The aim is the share of N replaced by O that brings the lattice parameter a of ZrHf2TiN4 (Cmmm) to 6.341 Å, within 0.001 Å. Calculations with PET-MAD-S 1.6 in UPET 0.3.1 answer this. Calculations are available only at 0, 6.25, 12.5 and 25 %.

Starting at 0 %, the result is 6.335 Å.

The first run, at the limit of the available settings, gave too low a value. Only the settings on one side are left, and 12.5 % is tried next: 6.341 Å. The target of 6.341 Å is thus met within tolerance, after two runs.